Finding the biaxial strain in the (111) plane that gives MnCo2Si (Heusler) a chosen maximum instantaneous d-shell moment

For MnCo2Si (Heusler), the question is at which biaxial strain in the (111) plane the maximum instantaneous d-shell moment reaches 3.43 μB, within 0.01 μB. Calculations with PBEsol+DMFT in w2dynamics 1.1.5 on the bands of Quantum ESPRESSO 7.5 answer it one run at a time. The crystal structures used here had been relaxed beforehand with a different method, PBEsol. The calculations assume a paramagnet at 600 K. Only the following settings can be computed: -2, -1, 0, +1 and +2 %.

The first run, at +2 %, gives 3.53 μB. The first run already used a setting at one end of the available range, and its result came out too high. That leaves only settings on one side to try, so the next run uses +1 %. It gives 3.51 μB. If the result changed in a straight line, the target would lie at about −3.0 %. The run at −2 %, the nearest available setting, gives 3.43 μB. This result is within the tolerance, which brings the search to an end.